### A search among crystals with the zinc-blende structure for a prescribed minimum direct gap

The question addressed here is which of 11 crystals with the zinc-blende structure has a minimum direct gap of 3.25 eV, within 0.20 eV. The minimum direct gap is calculated with WC in Elk, one candidate at a time. The calculations were performed on structures relaxed beforehand with PBEsol. Prior to the search, the mean atomic mass of each candidate is known. These values are given below.

```
candidate,mean atomic mass (u)
CuBr,72
CdS,72
TiGe,60
BN,12
ZnO,41
ScN,29
GaN,42
AlP,29
MgS,28
BeS,21
TiC,30
```

For crystals with the zinc-blende structure, earlier results indicate that the minimum direct gap is mostly smaller where the mean atomic mass is higher. The choice of the next candidate follows this.

Starting with ZnO, the calculation gives a minimum direct gap of 0.60 eV. Since the value is too low, a candidate with a lower mean atomic mass follows, namely BeS with 21 u. The calculation gives 5.55 eV. A straight line through the last two results puts the target at a mean atomic mass of about 30 u. Of those left, TiC comes nearest (30 u), and it gives 0.36 eV. A straight line through the last two results puts the target at a mean atomic mass of about 25 u. Of the remaining candidates, MgS comes nearest (28 u), and it gives 3.31 eV. The result matches the target of 3.25 eV, so this is the crystal that was looked for.